The task is to find, among 9 crystals of space group Pnma, one with a volume per atom of 18.765 Å³ within 0.600 Å³. Each candidate is calculated in turn with LDA in CP2K 2026.2. Each candidate's mean atomic mass is listed here:

| candidate | mean atomic mass (u) |
|---|---|
| CuAsS | 57 |
| LaScO3 | 46 |
| ScSbSe3 | 81 |
| FeP | 43 |
| Bi2Se3 | 131 |
| As2Se3 | 77 |
| CrB | 31 |
| ZrGa | 80 |
| Sb2Se3 | 96 |

Since earlier results for crystals of space group Pnma mostly pair a higher mean atomic mass with a larger volume per atom, this trend directs the search.

1. First comes FeP. Its volume per atom is 10.753 Å³.
2. That is too low, so a crystal with a higher mean atomic mass comes next: ScSbSe3, with a mean atomic mass of 81 u. It gives 22.812 Å³.
3. Next comes As2Se3, whose mean atomic mass of 77 u is nearest to 68 u, where a straight line through the last two results reaches the target. It gives 22.941 Å³.
4. The result for As2Se3 moved away from the target, against the rule of thumb, so mean atomic mass is not all that counts. The search continues. Since the value is too high, the search moves to a lower mean atomic mass. The choice is CuAsS (57 u), which gives 18.524 Å³.

The search therefore ends here, after four runs, with the crystal that reaches 18.765 Å³.